# Identification of a crystal with a specified Debye temperature among crystals of space group P-3m1

Among 15 crystals of space group P-3m1, one with a Debye temperature of 388 K, within 10 K, is sought. The Debye temperature is calculated for one candidate at a time at the SevenNet-0 level with SevenNet 0.13.0.

For each candidate, the volume per atom obtained in earlier calculations is summarised in the table below.

<table>
<tr><th>candidate</th><th>volume per atom (Å³)</th></tr>
<tr><td>HfNbN2</td><td>11.35</td></tr>
<tr><td>Nb2GeO6</td><td>11.10</td></tr>
<tr><td>Mg3Sb2</td><td>26.68</td></tr>
<tr><td>Al2Co</td><td>13.67</td></tr>
<tr><td>Fe2Ni9Pt</td><td>11.35</td></tr>
<tr><td>Al6Co2NiRu3</td><td>12.70</td></tr>
<tr><td>Mg3As2</td><td>21.74</td></tr>
<tr><td>Mg3P2</td><td>19.64</td></tr>
<tr><td>ScGaAu2S4</td><td>22.46</td></tr>
<tr><td>Ce2GdO3</td><td>15.14</td></tr>
<tr><td>Ti2MoN3</td><td>9.78</td></tr>
<tr><td>Hf2NbCN2</td><td>11.78</td></tr>
<tr><td>MgMn2F6</td><td>11.46</td></tr>
<tr><td>CoNiAsP</td><td>13.10</td></tr>
<tr><td>In2Co3</td><td>15.96</td></tr>
</table>

In previous results for crystals of space group P-3m1, the volume per atom and the Debye temperature tend to move in opposite directions, so a larger volume per atom is taken to indicate a lower Debye temperature when candidates are selected.

1. For HfNbN2, chosen as the starting candidate, the Debye temperature is found to be 457 K.
2. The value exceeds the target, so a candidate with a larger volume per atom is chosen. For Ce2GdO3 (15.14 Å³), 349 K is obtained.
3. Linear estimation based on the last two results indicates a volume per atom of roughly 13.77 Å³. The candidate nearest to this, Al2Co at 13.67 Å³, results in 359 K.
4. Since this result is too low, a crystal with a smaller volume per atom is selected next: Al6Co2NiRu3, with 12.70 Å³, which gives 394 K.

With this value, the target of 388 K is reached, and this crystal was taken as the answer after four runs.